For SiGe (wurtzite), the thickness of a hydrogen-capped film with (10-10) faces yielding an electron affinity of 3.540 eV to within 0.008 eV is sought. r2SCAN calculations with GPAW are used for this purpose. Calculations were restricted to 6.8, 10.1, 13.5 and 16.9 Å.

An initial run at 13.5 Å yields 3.513 eV.
Being too low, this value is followed by a second run at 6.8 Å, which is needed to determine the direction of change and gives 3.383 eV.
As the value moved away from the target, the search is turned around, and the next run at 16.9 Å yields 3.543 eV.
The target of 3.540 eV is thus met within the tolerance, and no further runs were required.